Finding the right biaxial strain in the (001) plane for the density of ZnS (zinc blende)

For ZnS (zinc blende), we want a density of 4.17 g/cm³ (within 0.01 g/cm³) and ask which biaxial strain in the (001) plane gives it. Calculations with r2SCAN in VASP were used to find out. The runs were limited to -1.2, 0, +1.2 and +2.4 %, so no other settings were available to us.

The run at 0 % comes out at 4.13 g/cm³.

So far the value is too low. We know that stretching a crystal usually lowers its density, so the next step was -1.2 %, which gave 4.17 g/cm³.

That is within the tolerance, so the search stops here.